We looked for the strain along [001] under uniaxial stress that brings the density of W2Mo3 (C2/m) to 13.821 g/cm³, with a tolerance of 0.008 g/cm³, using r2SCAN in VASP. The runs were limited to -1, 0, +1 and +2 %, so no other settings were available to us.

The first run, at +1 %, gives 13.716 g/cm³. Our current value is too low. From physics we expect that stretching a crystal usually lowers its density. Following that, we chose -1 %, and it gave 13.819 g/cm³. That is within the tolerance, so the search stops here.